We want the mean nearest-neighbour distance of HfCdSi2O7 (C2) at 1.7253 Å, within 0.0005 Å. Calculations with PET-OMat-S in UPET tell us which biaxial strain in the (100) plane achieves this. We treat the settings as a discrete list: -2.4, -1.6, -0.8 and 0 %. A run at any value outside this list is not possible.

Our first setting is 0 %. It gives 1.7323 Å. So far the result is too high. We know that stretching a crystal usually moves its atoms apart. This points us to -0.8 %, and the run there gives 1.7287 Å. If we draw a straight line through the last two results, it hits the target near -1.56 %. At -1.6 %, the nearest setting, we obtain 1.7253 Å. We are now within the tolerance, so no further run is needed. The search takes three runs in total.